Target: a volume per atom of 16.201 Å³ within 0.400 Å³, among 17 crystals that contain niobium. Each candidate is calculated in turn with PET-OMAD-S in UPET 0.3.1.

Each candidate with its mean atomic mass, known beforehand:

```
candidate           mean atomic mass (u)
TiNb3Si2C6 (P3m1)                     38
Zr2Nb2MoN5 (R3m)                      53
TaNbSb2 (Imm2)                       129
Nb2Cd3Sb3P (R3m)                     102
HfNb2 (P-3m1)                        121
ZrHf4NbC2N4 (Amm2)                    82
ZrTiNb4N6 (C2)                        50
NbP (I4_1md)                          62
Ti2Nb2C3N (I4/mmm)                    41
Ti2TaNbN4 (R3m)                       53
TiTa2NbC4 (I-4m2)                     69
TaNbMo2 (Cmmm)                       116
NbWCN (R3m)                           76
TiNbSi4 (Amm2)                        42
Hf2TiNb3N6 (P3m1)                     64
TaNb2P3 (P-3m1)                       77
Hf5NbC6 (C2/m)                        88
```

In earlier results for crystals that contain niobium, mean atomic masses and volumes per atom mostly rise together: a higher mean atomic mass usually means a larger volume per atom. This guides the choice.

For Ti2Nb2C3N, the first candidate, volume per atom is 10.364 Å³. Since the result falls short, the next pick has a higher mean atomic mass: TaNb2P3 at 77 u, yielding 15.904 Å³. Close enough to 16.201 Å³, so this is the crystal sought.